Which of the crystals of three elements has the wanted bulk modulus

We are looking for a crystal among 11 crystals of three elements whose bulk modulus is 42.14 GPa, give or take 1.00 GPa. Each candidate is calculated separately with Stillinger-Weber in LAMMPS 22 Jul 2025.

We start from the mean nearest-neighbour distance of each candidate, which earlier calculations provide. The table shows the values.

| candidate | structure | mean nearest-neighbour distance (Å) |
|---|---|---|
| Cd4HgSe5 | R3m | 2.621 |
| Zn3Cd4S7 | Imm2 | 2.416 |
| Cd5TeSe4 | I-4m2 | 2.644 |
| Cd6Te5Se | Cm | 2.743 |
| Zn3TeS2 | I-4m2 | 2.420 |
| Cd3HgSe4 | P-43m | 2.622 |
| Cd2HgTe3 | I-4m2 | 2.801 |
| Cd4Se3S | P3m1 | 2.581 |
| Cd2TeS | P-4m2 | 2.620 |
| CdHg2Te3 | Imm2 | 2.798 |
| Zn6Te5S | P-4m2 | 2.578 |

For crystals of three elements, earlier results suggest that the mean nearest-neighbour distance and the bulk modulus move in opposite directions: a larger mean nearest-neighbour distance mostly means a lower bulk modulus. The choice of candidate follows this rule.

1. For Cd6Te5Se, the first crystal we try, the result is 44.26 GPa.
2. To bring the result down, we choose CdHg2Te3, whose mean nearest-neighbour distance of 2.798 Å is larger. Its result is 42.41 GPa.

With this result, the crystal we were after has been found.